Using PBE in GPAW 26.7.0, we searched for the biaxial strain in the (001) plane at which the density of Na2TaNbO6 (P4/mmm) came to 5.590 g/cm³, within 0.010 g/cm³. The only settings at which runs could be carried out were -3, -2, -1 and 0 %.

The search began at 0 %, with a result of 5.496 g/cm³. At this point the value was too low. From physics, stretching a crystal usually lowers its density. Following this, -1 % was run next and gave 5.588 g/cm³. The result was within the tolerance, and the search ended here after two runs.